Finding a band gap match among crystals that contain cadmium

Goal: among 13 crystals that contain cadmium, find one with a band gap of 2.628 eV, within 0.080 eV. Band gap is calculated one candidate at a time with LDA in Quantum ESPRESSO 7.5. Before this step, each structure was relaxed with r2SCAN. Candidates with their known mean atomic mass:

```
candidate           mean atomic mass (u)
Mg2CdSeS2 (Cmc2_1)                  50.7
CaCd2Sb2 (P-3m1)                   101.7
CdCO3 (R-3c)                        34.5
Cd5SeS4 (Imm2)                      76.9
La2CdS4 (spinel)                    74.1
CdPbS2 (P3m1)                       95.9
Cd2Pb3Te5 (C2/m)                   148.4
CdPt3 (Cu3Au type)                 174.4
Zn3CdSeS3 (Amm2)                    60.5
CdHg3Te4 (R3m)                     153.1
Cd2TeS (Cm)                         96.1
CdSe (zinc blende)                  95.7
Ga4CdAs4S (R3m)                     72.3
```

Earlier results for crystals that contain cadmium show that a higher mean atomic mass mostly comes with a smaller band gap. This guides the choice of candidate.

Cd2TeS is run first and gives 0.000 eV. This lies below the target. A crystal with a lower mean atomic mass is tried next: CdCO3, at 34.5 u. The result is 2.630 eV. This crystal is the one the search was looking for.